Locating a chosen minimum optical phonon frequency among crystals of space group Cm

This search looks for a minimum optical phonon frequency of 79.2 cm⁻¹, within 3.0 cm⁻¹, among 11 crystals of space group Cm. Each candidate is calculated in turn with PBE in the unnamed code. The following table gives the known mean atomic mass for all candidates.

```
candidate     mean atomic mass (u)
In4SbAs2P                     95.2
Cd2Hg3Te3Se2                 136.7
Ge3C                          57.5
Al4SbAs2P                     51.3
Si5Sn2C                       48.7
Ga4SbAs2P                     72.7
AlGa4InN6                     42.1
GaIn2Sb2As                   103.0
Si10GeC                       30.5
Si5GeSn2                      56.3
Ca4LiGaAs4                    53.7
```

Earlier results for crystals of space group Cm show that a higher mean atomic mass mostly goes with a lower minimum optical phonon frequency. This trend guides the choice of candidates.

The first candidate is In4SbAs2P. Its minimum optical phonon frequency comes out as 37.0 cm⁻¹.

The result undershoots. A lower mean atomic mass should help, so we take Ca4LiGaAs4 (53.7 u). It returns 79.0 cm⁻¹.

This crystal is therefore the one sought, and the search ends.